Tuning the band gap of LaGaO3 (R-3c) by strain along [1-100] under uniaxial stress

For LaGaO3 (R-3c), the band gap should reach 3.550 eV, give or take 0.010 eV. The setting varied is the strain along [1-100] under uniaxial stress, and each run uses PBEsol in the unnamed plane-wave code. Runs are available only at the following settings: 0, +1.2, +2.4 and +3.6 %.

A first run at 0 % yields 3.701 eV. Since the first value, taken at one end of the available settings, was too high, the remaining candidates all lie on a single side. Next comes +2.4 %, and it gives 3.548 eV. That is within the tolerance, so the search ends here. An interpolation between the runs puts the point of exactly 3.550 eV at about +2.37 %.